Finding the strain along [100] under uniaxial stress that gives Ba2TiPbO6 (Pmm2) a target minimum direct gap

At which strain along [100] under uniaxial stress does the minimum direct gap of Ba2TiPbO6 (Pmm2) come to 1.08 eV, within 0.01 eV? To answer this, revTPSS calculations are run in VASP 6.6.1 at several settings. The calculations start from structures that were relaxed earlier with r2SCAN. Only the settings -3.6, -2.4, -1.2 and 0 % can be computed.

The starting point is 0 %, and the result there is 0.93 eV. Because the first run was made at an extreme setting and came out too low, every remaining choice lies on one side of it. The workflow therefore moves to −1.2 %, and this run returns 0.97 eV. From the last two runs, a linear estimate puts the target at about −4.5 %. The run is made at −3.6 %, the nearest available setting, and gives 1.07 eV. That is close enough to the target of 1.08 eV, and the search stops after three runs.

All of the runs from the steps above are collected here in the order they were carried out.

```
strain (%)  minimum direct gap (eV)
0                              0.93
−1.2                           0.97
−3.6                           1.07
```